The aim is to find the pressure at which GaAs (zinc blende) has a lattice parameter a of 5.5423 Å, within 0.0080 Å. The lattice parameter a is calculated with PET-OMAD-S in UPET 0.3.1. Runs are possible only at the following settings: 0, 2, 4 and 6 GPa.

The search starts at 0 GPa, which gives 5.6642 Å. The current value is too high. Since pressure usually shortens the lattice parameters, the next run moves to 4 GPa, which gives 5.5613 Å. The previous step went the right way but fell short. At 6 GPa, further along, the result is 5.5192 Å. No available setting meets the target. The neighbouring settings 4 GPa and 6 GPa give results on either side of 5.5423 Å, both outside the tolerance. Closest is 4 GPa, with 5.5613 Å. Linear interpolation between the two places the target at about 4.9 GPa.

For reference, the runs described above are listed below in order of execution.

```
pressure (GPa)	a (Å)
0	5.6642
4	5.5613
6	5.5192
```